We looked for a crystal with an elastic constant C44 of 20 GPa, within 4 GPa, among 14 crystals of three elements. Each candidate was calculated in turn with PET-OMat-S in UPET.

Earlier calculations had already given the volume per atom for every candidate. These values are collected below.

```
candidate           volume per atom (Å³)
Si3GeSn2 (P3m1)                   25.918
HfRuN2 (P-3m1)                    11.194
HfTi5Ga4 (P4/m)                   16.991
TiCr3O6 (R3)                      10.529
Fe5Pd3Rh2 (P4/mmm)                13.583
TiNi2W (P4/mmm)                   13.314
Al2GaPt2 (P3m1)                   16.460
BaGa4Ag3 (P4/mmm)                 22.845
Ga7Sb3P4 (R3m)                    24.631
MnCo6O8 (Fm-3m)                   10.417
Al3CuRu2 (P4/mmm)                 13.509
Fe3Ni2Pt (P4/mmm)                 12.212
Ti2MnIr (P4/mmm)                  14.050
Al4InSb5 (R3m)                    31.409
```

Previous results had indicated that, among crystals of three elements, a larger volume per atom usually meant a lower elastic constant C44, and candidates were chosen with this in view.

1. The first candidate was MnCo6O8, whose elastic constant C44 came out at 63 GPa.
2. The result exceeded the target, and a candidate with a larger volume per atom was chosen, HfTi5Ga4 at 16.991 Å³. This gave 93 GPa.
3. Against expectation, the result for HfTi5Ga4 lay further from the target, showing that the volume per atom was not all that counted. Further candidates followed. Since the result was too high, the search moved to Si3GeSn2, a crystal with a larger volume per atom of 25.918 Å³. Its value was 23 GPa.

This crystal was therefore the one sought, and the search ended after three runs.